# Finding the biaxial strain in the (001) plane that gives Mo4Se7S (Pm) the wanted band gap

This search looks for the biaxial strain in the (001) plane that gives Mo4Se7S (Pm) a band gap of 0.909 eV, within 0.030 eV. All runs use r2SCAN+rVV10 in VASP 6.6.1. All geometries were relaxed with r2SCAN+D3(BJ) beforehand. The available settings are -3, -1.5, 0, +1.5 and +3 %, and no others can be run.

We start at -1.5 % and get 0.989 eV. That is too high, and from one run we cannot tell which way to go, so the second run is at 0 %. It gives 0.917 eV. With that, the result is inside the tolerance and no further runs are needed.